### The strain along [0001] under uniaxial stress that gives Ga2In3AsP4 (R3m) a chosen density

This entry finds the strain along [0001] under uniaxial stress at which the density of Ga2In3AsP4 (R3m) reaches 4.575 g/cm³, within 0.004 g/cm³. Calculations with PBE in VASP supply each value. Runs are possible at -1.5, -0.75, 0, +0.75 and +1.5 % only.

The search begins at -1.5 %, which yields 4.614 g/cm³. The current value is too high. It is known that stretching a crystal usually lowers its density. This points the search to 0 %, and the run there gives 4.575 g/cm³. The value falls within the tolerance of the target, which ends the search.